Sought is the volume per atom at which GaN (rock salt) has a pressure of -13.2 GPa, within 2.0 GPa. Calculations with PBEsol in VASP are used. Calculations can be carried out only at 5.165, 8.642, 9.151, 9.346, 9.39, 9.394, 9.735, 10.124, 10.499 and 10.626 Å³.

A first run is made at 5.165 Å³, giving 518.5 GPa.

It is known that a smaller volume means a higher pressure. With the current value too high, 8.642 Å³ was therefore chosen next, and 23.7 GPa was obtained.

Linear estimation from the last two runs gives about 8.901 Å³. The run is made at 9.151 Å³, the closest available, with the result 6.9 GPa.

The linear estimate based on the last two runs is 9.760 Å³. Taking the nearest available setting, 9.735 Å³, yields -7.3 GPa.

A straight line through the last two runs reaches the target at about 9.978 Å³. The nearest available setting is 10.124 Å³, which gives -14.1 GPa.

With this, -13.2 GPa is matched within the tolerance after five runs, and the search is closed.